We want to find the biaxial strain in the (0001) plane at which the in-plane stress of LaAl2Ge2 (P-3m1) comes to 1.1 GPa, to within 0.2 GPa, using PBEsol calculations in the unnamed code. The setup allows runs at -1.5, -0.75, +0.75 and +1.5 % only, and nothing in between.

Our first calculation was done at +1.5 %. It gives 1.6 GPa. Our current value was too high. Physics helps here: more stretching needs more tensile stress. That fixes the side of the next setting, -0.75 %, and the run there gave -0.9 GPa. The last two runs define a straight line that crosses the target at about +1.05 %. At +0.75 %, the closest setting we can use, the result is 0.8 GPa. The target of 1.1 GPa lies between the results for +0.75 % and +1.5 %, which are neighbouring settings, but neither result falls within the tolerance. The closest is +0.75 %, at 0.8 GPa. A straight line between the two results reaches the target at about +1.03 %.